This section finds, by PBEsol calculations in VASP, the pressure at which the bulk modulus of LaPb3 (Cu3Au type) comes within 2 GPa of 74 GPa. Calculations are available only at 0, 2, 4 and 8 GPa.

Starting at 0 GPa, the value obtained is 55 GPa. Run 1 was placed at a boundary setting and returned a value below the target. All remaining candidates lie on one side of it. The next run, at 2 GPa, returned 64 GPa.

By a linear estimate from the two latest runs, the target lies at about 4.2 GPa. The run is made at 4 GPa, the nearest possible setting, and gives 73 GPa. The deviation from the target 74 GPa is within the tolerance, so the search stops here.

Complete list of runs, in order of execution:

\begin{tabular}{lr}
\hline
pressure (GPa) & bulk modulus (GPa) \\
\hline
0 & 55 \\
2 & 64 \\
4 & 73 \\
\hline
\end{tabular}